# Finding the shear strain between [001] and [110] that gives AlNi6Ge (P4/mmm) a chosen mean nearest-neighbour distance

We look for the shear strain between [001] and [110] that brings the mean nearest-neighbour distance of AlNi6Ge (P4/mmm) to 2.495 Å within 0.002 Å, using SevenNet-l3i5 in SevenNet 0.13.0. The set of possible settings consists of 0, +1.2, +2.4 and +3.6 % and nothing in between.

At 0 %, the first calculation yields 2.516 Å. We start at the end of the available settings, and the value comes out too high. The remaining settings all lie on one side, so we take +2.4 % next and find 2.496 Å. With this run the target 2.495 Å is met within the tolerance. The search is complete after two runs.